# Search over biaxial strain in the (001) plane for a chosen density of ScAlIn2N4 (P2/m)

For ScAlIn2N4 (P2/m) I look for the biaxial strain in the (001) plane that brings the density to 6.52 g/cm³, give or take 0.02 g/cm³, using PBEsol in VASP. The settings available to me are -2, -1, 0, +1 and +2 %, and no others.

At 0 % the first run gives 6.62 g/cm³. The value so far is too high. Since stretching a crystal usually lowers its density, I moved to +2 %, which gives 6.43 g/cm³. Taking the last two points as a straight line puts the target at roughly +1.1 %, so I go to +1 %, the nearest setting. It gives 6.53 g/cm³. Close enough to 6.52 g/cm³. I stop the search after three runs.